Finding the biaxial strain in the (0001) plane that gives ZnCdSeS (P3m1) a target density

At which biaxial strain in the (0001) plane does the density of ZnCdSeS (P3m1) reach 4.824 g/cm³, within 0.006 g/cm³? I answer this with PBE calculations in GPAW. The available settings are -1, -0.5, 0, +0.5 and +1 %, and I have no runs between them.

Starting at 0 %, I get 4.856 g/cm³. The last result was too high. Since stretching a crystal usually lowers its density, the target lies toward +0.5 %, and that run gave 4.824 g/cm³. This falls within the tolerance, so I ended the search.